Data on Zn2Cd2SeS3 (P3m1): biaxial strain in the (0001) plane and the resulting maximum zone-centre phonon frequency without LO shift

At which biaxial strain in the (0001) plane does the maximum zone-centre phonon frequency without LO shift of Zn2Cd2SeS3 (P3m1) come to 342.62 cm⁻¹, within 1.00 cm⁻¹? Calculations with PET-OMAD-S in UPET are used to answer this. Calculations are available only at the following settings: -3, -1.5, 0, +1.5 and +3 %.

The search begins at 0 %, which gives 329.68 cm⁻¹.

That falls short of the target, but one point alone does not indicate which way to go. A second run at -1.5 % gives 335.58 cm⁻¹.

The last two runs, joined by a straight line, point to about -3.3 %. The nearest setting that can be used is -3 %, giving 342.05 cm⁻¹.

As this falls within the tolerance, the search is complete.

The complete record of these runs follows, arranged in the order in which they were performed.

| strain (%) | max. phonon at Γ, no LO shift (cm⁻¹) |
|---|---|
| 0 | 329.68 |
| -1.5 | 335.58 |
| -3 | 342.05 |